**Which of the crystals of space group P-62m has the wanted shear modulus?**

Using PET-OMAD-S in UPET, I calculate the shear modulus of one candidate at a time until one of 10 crystals of space group P-62m reaches 40.1 GPa, within 2.0 GPa.

The table shows the volume per atom of the candidates, taken from earlier calculations.

```
candidate  volume per atom (Å³)
Hf3Sb2S3                   22.2
Mg6SeS5                    18.0
YGaSn                      22.7
SrAs                       29.9
BaBr2                      32.7
YAgSn                      22.7
PdPtSi                     14.2
Mg6Se5S                    19.8
Rh5Mo                      13.7
Mg4PCl5                    24.1
```

Among crystals of space group P-62m, a larger volume per atom mostly goes with a lower shear modulus, as earlier results show. This tells me which candidate to try. First I calculate BaBr2, which gives 12.0 GPa. The result lies below the target. Next I take SrAs, with a smaller volume per atom of 29.9 Å³, and obtain 22.6 GPa. A linear estimate based on the last two results points to a volume per atom of about 25.3 Å³. With 24.1 Å³, Mg4PCl5 is the closest candidate left. It gives 11.3 GPa. The result for Mg4PCl5 moved away from the target, against the rule of thumb, so the volume per atom is not all that counts. I carry on with the search. To bring the value up, I go to a crystal with a smaller volume per atom: Mg6Se5S (19.8 Å³). It gives 34.5 GPa. If I draw a straight line through the last two results, the target falls at a volume per atom of about 18.8 Å³. The closest remaining candidate is Mg6SeS5, at 18.0 Å³, and it yields 40.8 GPa. The search ends with Mg6SeS5, whose value of 40.8 GPa meets the target of 40.1 GPa.